The problem is to find which of 10 crystals that contain potassium has a formation energy of -3.0930 eV/atom, within 0.0900 eV/atom. The formation energy is calculated with PBEsol in GPAW 26.7.0, for one candidate at a time.

Earlier calculations provide the volume per atom for every candidate. These values are collected below.

| candidate | volume per atom (Å³) |
|---|---|
| Rb2KAsCl3F3 (Fmm2) | 24.8 |
| KSnH3 (cubic perovskite) | 15.7 |
| KAl2TlF8 (Cmmm) | 13.5 |
| K3FeF6 (Fm-3m) | 17.0 |
| K2MnF4 (I4/mmm) | 16.4 |
| RbKS3 (Cmc2_1) | 27.4 |
| K4ZnAsP (R3m) | 34.1 |
| KCNO (R3m) | 19.6 |
| KGaS2 (I-42d) | 25.0 |
| K4CdP2 (R-3m) | 34.9 |

Earlier results for crystals that contain potassium show that those with a larger volume per atom mostly have a higher formation energy as well. This guides the choice of the next candidate.

1. The search starts at RbKS3, whose calculated formation energy is -0.8439 eV/atom.
2. The value lies above the target, which points to a crystal with a smaller volume per atom. For KAl2TlF8, with 13.5 Å³, the result is -3.1326 eV/atom.

This meets the requirement, and the search is complete after two runs.